# Finding the pressure that gives LiZnAs (half-Heusler) the wanted density

At what pressure does the density of LiZnAs (half-Heusler) come to 5.03 g/cm³, to within 0.02 g/cm³? I looked for it with PBEsol, run in Quantum ESPRESSO. The settings available to me are 0, 1.5, 3, 4.5 and 6 GPa, and nothing in between.

I started at 0 GPa. That gives 4.82 g/cm³.

The current value is too low. The relevant fact here is that pressure raises the density. Following it, the next setting is 3 GPa. That run gives 5.04 g/cm³. This hits the target: 3 GPa gives 5.04 g/cm³.